Target: a substitution energy of 0.58 eV, within 0.10 eV. Candidates: 11 indium-doped crystals. I calculate them one by one with PBEsol, in VASP. Known distances to the site's neighbours of the candidates, from earlier calculations:

```
candidate   crystal structure                                                               defect  mean distance to neighbours (Å)
HfTiSi2C4                P3m1                                           In-doped, cell of 32 atoms                            2.205
Cs2PtBr6                Fm-3m                                           In-doped, cell of 36 atoms                            2.687
Mg3ZnS4                 P-6m2                                           In-doped, cell of 32 atoms                            2.663
SnSiO4                   Cmmm                                           In-doped, cell of 24 atoms                            2.132
Zn2CdSeS2                P3m1                                           In-doped, cell of 24 atoms                            2.618
K2Hg2BiSb               P-6m2                                           In-doped, cell of 24 atoms                            2.839
ZnSe              zinc blende                                           In-doped, cell of 32 atoms                            2.698
Zn2Al3                   Immm                                           In-doped, cell of 35 atoms                            2.905
SiGe                     Imm2                                           In-doped, cell of 30 atoms                            2.561
CdCu2SnSe4              I-42m                                           In-doped, cell of 32 atoms                            2.597
TiO2                 I4_1/amd  In-doped, +2.4% biaxial strain in the (001) plane, cell of 24 atoms                            2.020
```

Earlier results for indium-doped crystals show that those with a larger distance to the site's neighbours mostly have a lower substitution energy. I use this to choose candidates.

First candidate: In-doped HfTiSi2C4. Result: 2.85 eV.

Too high. Moving to a larger distance to the site's neighbours, the next choice is In-doped SiGe (2.561 Å), which yields 0.98 eV.

A straight line through the last two results puts the target at a distance to the site's neighbours of about 2.637 Å. Of those left, In-doped Zn2CdSeS2 comes nearest, at 2.618 Å. It gives 1.21 eV.

The rule of thumb fails for In-doped Zn2CdSeS2: its result moved away from the target. The distance to the site's neighbours alone is not enough. I continue. Since the last result is too high, tried In-doped ZnSe (a larger distance to the site's neighbours, 2.698 Å) and got 1.51 eV.

In-doped ZnSe went the wrong way, contrary to the rule of thumb. The distance to the site's neighbours does not decide everything. The search goes on. Since the result exceeds the target, In-doped K2Hg2BiSb follows, with a larger distance to the site's neighbours of 2.839 Å, and yields 0.57 eV.

This crystal meets the target. Done after five runs.